It is to be determined which of 10 crystals of space group P3m1 that contain antimony reaches an elastic constant C11 of 124.57 GPa, with a tolerance of 4.00 GPa. The calculations are run one candidate at a time in MACE 0.3.16, with MACE-MPA-0.

Values of volume per atom, known for each candidate from previous calculations, are summarised in the following table.

```
candidate     volume per atom (Å³)
MnSnSbN                     21.120
HfCdSb2                     30.994
Al2GaB3Sb6                  23.727
InNi2AgSb                   17.549
Ga6Sb5As                    28.839
LiSbSe2                     29.518
GaIn2SbN4                   15.913
AlInSbN                     22.254
GaBSbN                      15.905
Ga4In4Sb3As5                29.135
```

The candidates were chosen with the help of a trend seen in earlier results for crystals of space group P3m1 that contain antimony: where the volume per atom is larger, the elastic constant C11 is mostly lower.

GaIn2SbN4 is calculated first, and its elastic constant C11 comes out as 167.43 GPa. Too high a value is found, so the search moves to a larger volume per atom. For MnSnSbN, with 21.120 Å³, 65.36 GPa is obtained. The linear estimate from the last two results is a volume per atom of about 18.099 Å³. The remaining candidate nearest to that is InNi2AgSb, at 17.549 Å³, and it gave 146.72 GPa. Search outcome: no match. According to the guiding rule and the values computed so far, the wanted crystal should have a volume per atom in the range 17.549 Å³ to 21.120 Å³. No candidate left untested falls within this range. The closest value, 146.72 GPa, was given by InNi2AgSb.